The question here is which of 13 crystals of two elements reaches a density of 10.83 g/cm³, within 0.30 g/cm³. Candidates are calculated one after the other with PBEsol, using VASP 6.6.1. The table below lists the mean atomic mass of each candidate, which was known before the search began.

```
candidate           mean atomic mass (u)
BeTe (wurtzite)                    68.31
PbS (P6_3mc)                      119.63
PtS2 (I4_1/amd)                    86.40
MnSn2 (I4/mcm)                     97.45
PtSb2 (I4/mmm)                    146.20
TaN (R-3m)                         97.48
NiGe3 (Cu3Au type)                 69.15
CaC2 (I4/mmm)                      21.37
MnSn3 (Cu3Au type)                102.77
ReSb2 (CdI2 type)                 143.24
NiGe (Cmcm)                        65.66
SnTe3 (Fm-3m)                     125.38
WSb (NiAs type)                   152.80
```

Among crystals of two elements, earlier results suggest that a higher mean atomic mass mostly goes with a higher density. The search uses this to choose the next candidate.

The first candidate is NiGe3, and its density comes out as 7.33 g/cm³.

The last result is too low, so a crystal with a higher mean atomic mass is next: MnSn3, whose mean atomic mass is 102.77 u. It gives 8.24 g/cm³.

That is below the target. The next candidate therefore has a higher mean atomic mass: ReSb2, at 143.24 u, which gives 11.05 g/cm³.

This is the crystal that was looked for, found after three runs.